The density of GeSb2Te2S2 (Cm) is to be brought to 5.276 g/cm³, within 0.020 g/cm³, by adjusting the pressure. Each setting is calculated with PET-OMat-S using UPET. Calculations are available only at the following settings: 0, 0.5, 1 and 1.5 GPa.

The first setting tried is 0 GPa, and the value there is 4.875 g/cm³. As the result to date is too low, and because pressure raises the density, the search moves to 1 GPa. This gives 5.170 g/cm³. A straight line through the last two runs reaches the target at about 1.36 GPa. The nearest available setting is 1.5 GPa, which gives 5.283 g/cm³. This is within the tolerance, and the search ends after three runs.

All of the runs mentioned so far are collected below, in the sequence in which they were made.

| pressure (GPa) | density (g/cm³) |
|---|---|
| 0 | 4.875 |
| 1 | 5.170 |
| 1.5 | 5.283 |